At which biaxial strain in the (110) plane does the volume per atom of NiReBi (half-Heusler) reach 17.71 Å³, within 0.04 Å³? This is answered with PBEsol calculations in VASP 6.6.1. Calculations can be carried out only at the following settings: -1.2, 0, +1.2 and +2.4 %.

The search starts at 0 %, which gives 18.27 Å³. So far the result is too high, and stretching a crystal usually gives it more volume. This points to -1.2 % as the next setting, which yields 17.69 Å³. This meets the target: at -1.2 % the result is 17.69 Å³, after two runs in total. By interpolation, the setting for exactly 17.71 Å³ is about -1.16 %.